# Pressure as a control on the change in volume per atom of ScZnAlC2 (P-4m2)

Calculations with PBEsol in GPAW serve to locate the pressure at which ScZnAlC2 (P-4m2) reaches a change in volume per atom of -4.133 %, within 0.200 %. Only the settings 1.5, 3, 4.5 and 6 GPa were available for the runs.

At 3 GPa, the first run yields -2.253 %. Since the value is above the target and a single run gives no direction, a second run follows at 6 GPa, giving -4.262 %. With this value inside the tolerance, the search stops after two runs.